We search for the biaxial strain in the (001) plane at which the strain normal to the plane of MnCo2Si (Heusler) reaches 2.751 % within 0.200 %, using r2SCAN calculations in the unnamed code. The available settings are limited to -2.4, -1.2, +1.2 and +2.4 %.

A first run at -1.2 % gives a value of 1.238 %. We know that a crystal that is stretched in a plane usually gets thinner across it. As the present value is too low, the search continues with -2.4 % and obtains 2.656 %. The result meets the target of 2.751 % within the tolerance, so the search stops after two runs.